For CoB (Pnma), the density should be 7.688 g/cm³, within 0.020 g/cm³. Which pressure gives this? PET-OMat-S calculations in UPET are used to find out. The choice of setting is limited to 0, 5, 10 and 20 GPa.

The calculation at 5 GPa comes first. It gives 7.579 g/cm³. The result is too low. Recall that pressure raises the density. We therefore try 20 GPa and get 7.912 g/cm³. Draw a straight line through the last two results. It meets the target near 9.9 GPa. So the next run is at 10 GPa, which gives 7.696 g/cm³. The value lies within the tolerance, so we stop.